Among 11 crystals of space group I4_1/amd, one with a maximum zone-centre phonon frequency without LO shift of 288.80 cm⁻¹ within 20.00 cm⁻¹ is the goal. We compute the maximum zone-centre phonon frequency without LO shift candidate by candidate with PET-MAD-S 1.6 in UPET 0.3.1. Each candidate's mean atomic mass is known in advance, as the following table shows.

| candidate | mean atomic mass (u) |
|---|---|
| Ge | 73 |
| In | 115 |
| LaSi2 | 65 |
| Sn | 119 |
| NaAuS2 | 71 |
| TiRu2 | 83 |
| ScInN2 | 47 |
| WPbO4 | 76 |
| MgZnCl4 | 39 |
| NbCu | 78 |
| MgZnI4 | 100 |

Earlier results indicate that, within crystals of space group I4_1/amd, the maximum zone-centre phonon frequency without LO shift is mostly lower where the mean atomic mass is higher. This trend guides the selection.

The search starts with WPbO4, whose maximum zone-centre phonon frequency without LO shift comes out at 929.42 cm⁻¹. That is too high, so the next candidate has a higher mean atomic mass: Sn, at 119 u. It gives 115.61 cm⁻¹. From the last two results, a linear estimate places the target at a mean atomic mass of about 110 u. We choose In, whose mean atomic mass of 115 u is nearest, and obtain 123.09 cm⁻¹. Since the value is too low, the search moves to MgZnI4, whose mean atomic mass is lower at 100 u. Its result is 119.26 cm⁻¹. Contrary to the rule of thumb, MgZnI4 takes the result further from the target. The mean atomic mass evidently does not decide everything, and we continue. To raise the result, the next candidate is TiRu2, whose mean atomic mass of 83 u is lower. It gives 277.17 cm⁻¹. With this result, the search has found the crystal it looks for.